# Finding the pressure that gives GeSn5C4 (R3m) the change in volume per atom we want

We now use MACE 0.3.16 and MACE-MPA-0 to find out at what pressure the change in volume per atom of GeSn5C4 (R3m) comes to -4.356 %, allowing a tolerance of 0.400 %. Each calculation has to use one of the settings listed here: 5, 10, 15 and 20 GPa.

The first run, at 15 GPa, gives -9.916 %. Since the result is too low and one point tells us nothing about the direction, we add a run at 20 GPa. This gives -12.137 %. A linear estimate from the last two runs points to about 2.5 GPa. The nearest setting we can use is 5 GPa, and it gives -4.439 %. The result is close enough to the target value of -4.356 %, so no further runs are needed.